The task: find one of 14 crystals that contain ruthenium whose density of states near the Fermi level is 0.985 states/eV per atom, within 0.030 states/eV per atom. We calculate candidates one by one with LAK in VASP. Before these calculations we relax all structures with PBE. We already know the mean atomic mass for each candidate:

| candidate | structure | mean atomic mass (u) |
|---|---|---|
| TiTaRu2 | P4/mmm | 107.74 |
| PtRu2 | CdI2 type | 132.41 |
| CoPtRuSi6 | Imm2 | 58.18 |
| Ni3RuSi3Ge | Pm | 54.25 |
| RuBiO3 | R3c | 71.61 |
| IrRu4 | P-3m1 | 119.30 |
| NiRu | P3m1 | 79.88 |
| CoPdRuSi6 | I4mm | 48.33 |
| SrTiRuPbO6 | P4mm | 53.98 |
| Sc4AlInRu2 | Pmmm | 65.47 |
| NbRuO4 | Cmmm | 43.00 |
| CoPdRuSi6 | Imm2 | 48.33 |
| RuMoTe2Se2 | P2/m | 101.69 |
| Co7Ru | Cmm2 | 64.20 |

The choice follows a trend from earlier results for crystals that contain ruthenium: a higher mean atomic mass mostly comes with a higher density of states near the Fermi level. The search begins with CoPtRuSi6, at a density of states near the Fermi level of 0.359 states/eV per atom. The value falls short. We choose IrRu4, whose mean atomic mass of 119.30 u is higher. The calculation yields 0.795 states/eV per atom. We need a higher value, so we move to a higher mean atomic mass. PtRu2 has 132.41 u and gives 0.994 states/eV per atom. This is the crystal we are looking for, so the search ends.